The question here is which share of Cd replaced by Mg gives ZnCdO2 (P-4m2) a lattice parameter c of 4.7200 Å, within 0.0200 Å, and we settled it with PBE calculations in GPAW 26.7.0. Calculations are available only at 0, 33.3, 66.7 and 100 %, so the answer is limited to these settings.

The search began at 0 %, where the value is 4.9489 Å.

With the first run at an extreme setting giving too high a value, there was only one way to go, and 33.3 % was run next, giving 4.7668 Å.

The change was in the right direction but too small, and the next run, at 100 %, goes further. It gives 4.5493 Å.

With the target between the values at 33.3 % and 100 %, we tried 66.7 %, between the two, which yields 4.6455 Å.

None of the available settings gives a result within the tolerance of the target. The target, 4.7200 Å, sits between the results at the adjacent settings 33.3 % and 66.7 %. The closer one is 33.3 %, at 4.7668 Å, and linear interpolation places the target at roughly 46 %.